Runs with PBEsol in VASP are to find the biaxial strain in the (0001) plane at which the mean nearest-neighbour distance of GaInS3 (R32) is 2.485 Å, within 0.002 Å. Only -0.8, 0, +0.8 and +1.6 % are available as settings.

First run at -0.8 %: 2.464 Å. Value too low. Because stretching a crystal usually moves its atoms apart, the search moves to +0.8 %. Result: 2.484 Å. This is within tolerance, and the search ends after two runs.